**Locating a prescribed minimum direct gap among films with (100) faces that contain arsenic**

Among 11 films with (100) faces that contain arsenic, a crystal is sought whose minimum direct gap lies within 0.04 eV of 1.18 eV. The minimum direct gap is obtained candidate by candidate from PBE calculations in GPAW.

Earlier calculations provide the mean nearest-neighbour distance for every candidate, as set out in the following table.

```
candidate        crystal structure    film  mean nearest-neighbour distance (Å)
AlGa2As3(100)                I-4m2  10.2 Å                               2.4760
AlGaInAs3(100)                Imm2   8.3 Å                               2.5080
AlGa4As5(100)                  I-4   9.1 Å                               2.5215
TiSnAs2Te2(100)               Imm2   3.6 Å                               2.5871
In2AsP(100)                 Pmn2_1   6.4 Å                               2.5869
Al3AsP2(100)                 I-4m2   7.9 Å                               2.3723
In2AsN(100)                 Pmn2_1   3.9 Å                               2.2032
Ga4InAs5(100)                 Imm2   8.3 Å                               2.4984
Ga2BAs3(100)                  Imm2   5.7 Å                               2.2188
AlGa2Sb2As(100)               Imm2   8.6 Å                               2.5794
GaInSbAs(100)                 Pmm2  19.7 Å                               2.6341
```

Among films with (100) faces that contain arsenic, earlier results indicate that a larger mean nearest-neighbour distance mostly goes with a smaller minimum direct gap. The selection of candidates is guided accordingly.

The first candidate is AlGa2Sb2As(100), whose minimum direct gap comes out as 0.53 eV.

Because the result is too low, a candidate with a smaller mean nearest-neighbour distance followed, namely Al3AsP2(100) with 2.3723 Å. The calculated value is 1.69 eV.

Joining the last two results by a straight line gives a mean nearest-neighbour distance of about 2.4634 Å for the target. Among those left, AlGa2As3(100) (2.4760 Å) is nearest, and its result was 1.16 eV.

This crystal meets the requirement, and the search is accordingly closed.